# Locating the biaxial strain in the (001) plane at which K2PdF4 (I4/mmm) attains a given volume per atom

Calculations with PBE in VASP are used to locate the biaxial strain in the (001) plane at which the volume per atom of K2PdF4 (I4/mmm) reaches 17.687 Å³ to within 0.030 Å³. Runs are limited to -3, -2, -1 and 0 %, and no intermediate settings are available.

A first calculation is made at 0 % and gives 17.884 Å³. Physically, stretching a crystal usually gives it more volume. As the value so far is too high, the next run was made with -2 %, which yields 17.468 Å³.

From the last two runs, a linear estimate puts the target at roughly -0.9 %. The run at -1 %, the nearest available setting, gives 17.669 Å³. This agrees with the target of 17.687 Å³ within the tolerance, and the search ends after three runs.

All runs mentioned in this section appear in the table that follows, arranged in the order of their execution.

```
strain (%)  volume per atom (Å³)
0                         17.884
-2                        17.468
-1                        17.669
```